Which share of Sc replaced by Li gives ScPd (CsCl type) a volume per atom of 12.9 Å³, within 0.3 Å³? Runs with LDA in ABINIT settle it. The available settings are 0, 25, 50, 75 and 100 %, and no others can be run.

First run: 0 %, result 16.8 Å³. Starting at the extreme setting left a value that is too high. Every remaining setting lies on one side. The next run uses 25 % and gives 15.9 Å³. Right direction, too short a step. The next run goes on to 50 % and gives 14.5 Å³.

A straight line through the last two runs reaches the target at about 79 %. The nearest available setting is 75 %, which gives 13.4 Å³. Still short of the target after a step in the right direction. At 100 % the result is 12.1 Å³. The search ends without a match. The target of 12.9 Å³ falls between the results for 75 % and 100 %, which are adjacent settings, and both miss the tolerance. 75 % comes closest at 13.4 Å³. Linear interpolation puts the target near 85 %.